### Which of the crystals that contain niobium has the wanted volume per atom

One candidate at a time, PET-OMat-S calculations in UPET give the volume per atom of 11 crystals that contain niobium, until one reaches 15.63 Å³ within 0.40 Å³. Below, the mean atomic mass is listed for each candidate. These values are already known.

\begin{tabular}{lrr}
\hline
candidate & structure & mean atomic mass (u) \\
\hline
K6NbSbSe8 & R3 & 67.56 \\
TaNb3Bi2As2 & Pmm2 & 128.43 \\
TaNb2MoAs8 & Pm & 88.51 \\
TaNb3C4 & R-3m & 63.46 \\
TaNbCN & Pmma & 74.97 \\
ScNbCd2O6 & P4/mmm & 45.87 \\
NbInC2 & P6\_3mc & 57.94 \\
HfNbCN & P4/mmm & 74.35 \\
Nb2Al3Ir & P6\_3/mmc & 76.50 \\
TaNb4W2Mo3 & Amm2 & 120.81 \\
NbWMo & P3m1 & 124.23 \\
\hline
\end{tabular}

For crystals that contain niobium, previous calculations show a trend: the mean atomic mass and the volume per atom mostly rise together. A higher mean atomic mass therefore suggests a larger volume per atom.

We begin with TaNb3Bi2As2. Its volume per atom comes out as 20.64 Å³.

This is too high, so a crystal with a lower mean atomic mass is next: TaNb4W2Mo3, with 120.81 u. It gives 17.03 Å³.

The last value is too high. A lower mean atomic mass points to Nb2Al3Ir, at 76.50 u, which gives 15.76 Å³.

The search stops here, since this crystal meets the requirement. It took three runs.